### Finding the pressure that gives LiInCuS3 (Imm2) the wanted change in volume per atom

The task is to find the pressure at which the change in volume per atom of LiInCuS3 (Imm2) reaches −8.8 %, within 0.3 %. We answer this with PBE calculations in GPAW 26.7.0. The settings we are able to run are 1.5, 3, 4.5 and 6 GPa, and no others.

The first setting is 1.5 GPa, which gives −2.7 %. The first run used the setting at one end of the range, and its result was already too high. That leaves only the settings on one side, so the next run uses 4.5 GPa, which gives −7.1 %.

A straight line through the last two runs reaches the target at about 5.7 GPa. The nearest setting available is 6 GPa, which gives −9.0 %. That is close enough to −8.8 %, and the search ends after three runs.